A search among crystals that contain aluminium for a target band gap

This section searches 8 crystals that contain aluminium for one whose band gap equals 1.183 eV, allowing a deviation of 0.080 eV. Each candidate is calculated separately in VASP 6.6.1 with PBE. Values of the mean nearest-neighbour distance, obtained in earlier calculations, are available for all candidates and are given below.

| candidate | structure | mean nearest-neighbour distance (Å) |
|---|---|---|
| TiNbAl2Co4 | P4/mmm | 2.550 |
| TiAl3O6 | R3 | 1.893 |
| LiAlO2 | P6_3/mmc | 1.808 |
| YAl2Ga3N6 | Cm | 1.942 |
| TiTaAl2 | Pmmm | 2.823 |
| Al3In3As2P4 | Cm | 2.442 |
| Al2GaBSb4 | P3m1 | 2.545 |
| Al4InSb5 | Imm2 | 2.710 |

In selecting candidates, use is made of the observation, based on earlier results for crystals that contain aluminium, that a larger mean nearest-neighbour distance is mostly associated with a smaller band gap.

The search begins with TiNbAl2Co4, for which the calculation gives 0.000 eV. The result is below the target, which points to a crystal with a smaller mean nearest-neighbour distance. For YAl2Ga3N6, with a mean nearest-neighbour distance of 1.942 Å, the value obtained is 1.967 eV. The result is above the target, which points to a crystal with a larger mean nearest-neighbour distance. For Al3In3As2P4, with a mean nearest-neighbour distance of 2.442 Å, the value obtained is 1.176 eV. With this result, the crystal sought has been found, the target of 1.183 eV having been met after three runs.